To find the biaxial strain in the (010) plane at which the mean nearest-neighbour distance of BaTiO3 (Amm2) comes to 2.0666 Å within 0.0005 Å, we ran PBEsol calculations in VASP 6.6.1. Only the settings -1, 0, +1 and +2 % were available for the runs.

The first run, at 0 %, gave 2.0707 Å.

Because stretching a crystal usually moves its atoms apart and the last result was too high, the next setting followed directly: -1 %. Its run gave 2.0669 Å.

This was within the tolerance, so the search ended after two runs.